Using EAM in LAMMPS, we will calculate the shear modulus of 8 crystals of the Cu3Au type one by one until we find one at 26.9 GPa, allowing a deviation of 1.0 GPa. Since the volume per atom of each candidate was calculated earlier, we can list it right away:

| candidate | volume per atom (Å³) |
|---|---|
| AlCo3 | 9.80 |
| ZrNi3 | 12.82 |
| Co3Pd | 12.27 |
| CoCu3 | 11.64 |
| Ni3Au | 12.37 |
| Al3Ag | 16.70 |
| AlPb3 | 27.37 |
| Cu3Pt | 11.80 |

Among crystals of the Cu3Au type, those with a larger volume per atom have mostly shown a lower shear modulus in earlier results. That rule guides the choice here.

To start, we calculate Co3Pd and obtain 58.6 GPa.

Because the result is too high, we choose Al3Ag, whose volume per atom of 16.70 Å³ is larger. Its result is 27.5 GPa.

Here we have found the crystal we wanted, after two runs.